# Screening crystals of three elements by Debye temperature

There are 10 candidates, all crystals of three elements. The goal is a Debye temperature of 520 K, with a tolerance of 20 K. Calculations use MACE-MPA-0+D3(BJ) in MACE 0.3.16, one crystal at a time. The volume per atom of every candidate is known from earlier calculations. It is listed below.

```
candidate  structure  volume per atom (Å³)
Sr4Sb2O       I4/mmm                 29.78
Ga3AsP2        I-4m2                 21.09
GaAlP2        Pmn2_1                 20.33
Ca3MgSi2       Pn-3m                 27.12
Al2SnO5         Pnma                 11.84
Si3Ge3N8          R3                 10.53
Mg3CdO4         Amm2                 13.54
Al4Sb3As       P-43m                 27.16
Sc4AlN5         R-3m                 10.62
In4Sb3P        P-43m                 32.30
```

Earlier results cover crystals of three elements. In these, the Debye temperature is mostly lower where the volume per atom is larger. The search uses this as a guide.

1. First up: GaAlP2, with a calculated Debye temperature of 437 K.
2. The result is too low. Next is Mg3CdO4, with a smaller volume per atom (13.54 Å³). It gives 389 K.
3. Against expectation, Mg3CdO4 moved the result away from the target. The volume per atom does not explain everything. Since the result is too low, Si3Ge3N8 follows, its volume per atom being smaller at 10.53 Å³. It gives 764 K.
4. Linear estimate for the volume per atom: about 12.49 Å³. Nearest remaining candidate: Al2SnO5, at 11.84 Å³. Result: 532 K.

This is the crystal that was looked for. The search took four runs.